Using Quantum ESPRESSO with LDA, candidates from 12 films that contain oxygen are calculated one by one until one has an ionisation energy of 7.94 eV within 0.10 eV.

Each candidate's band gap, known from earlier calculations, is shown in the table.

| candidate | crystal structure | film | band gap (eV) |
|---|---|---|---|
| Ta2O5(010) | Cmmm | 13.0 Å | 0.90 |
| AlGa3O6(100) | – | 12 Å, Al at the surface | 2.74 |
| MgO(110) | – | 8 Å, Mg at the surface | 2.86 |
| Sr2HfTiO6(100) | I4/m | 8.3 Å | 3.05 |
| Ti3S2O4(001) | – | 9 Å, S at the surface | 0.47 |
| WPbO4(001) | I4_1/a | 5.8 Å | 2.53 |
| HfO2(010) | P2_1/c | 5.1 Å | 1.93 |
| ZrTiO4(010) | Pc | 4.9 Å | 3.33 |
| GeO2(101) | rutile | 9.6 Å | 1.23 |
| SiO2(110) | rutile | 11.8 Å | 4.05 |
| TaAlO4(100) | I-4m2 | 3.8 Å | 4.20 |
| Al2CO(11-20) | P-6m2 | 5.1 Å | 1.80 |

Guiding the choice is a trend from earlier results for films that contain oxygen: those with a larger band gap mostly have a higher ionisation energy.

1. With GeO2(101) as the starting point, the result is 7.80 eV.
2. Too low. Turning to a larger band gap, the next candidate is Al2CO(11-20) (1.80 eV), which gives 5.07 eV.
3. This time the rule fails: Al2CO(11-20) moves away from the target, so more than band gap is at play. The search proceeds. With the value too low, TaAlO4(100) is tried next for its larger band gap of 4.20 eV. Result: 8.01 eV.

The search ends here, after three runs: this crystal meets the target, 7.94 eV.